Among 11 crystals of space group P-6m2, the task is to find one with a density of 4.04 g/cm³, within 0.40 g/cm³. Candidates were run with PBE in the unnamed code, one by one. The mean atomic mass of every candidate is already known and is listed below.

```
candidate  mean atomic mass (u)
Fe3Pt2                      112
Ag3Os                       128
PbB2                         76
Ga3As                        71
SnSe4                        87
Nb3C2                        61
Zn                           65
Ti3Al                        43
CsAgAs                      105
Ti5W                         71
Rh3Ir2                      139
```

Earlier data on crystals of space group P-6m2 point the way here. Those with a higher mean atomic mass mostly show a higher density.

The first candidate is Zn, whose density comes out at 6.71 g/cm³. The result lies above the target. We therefore moved to a lower mean atomic mass and tried Ti3Al (43 u), which gives 4.13 g/cm³. That matches the target of 4.04 g/cm³, and the search ends with this crystal.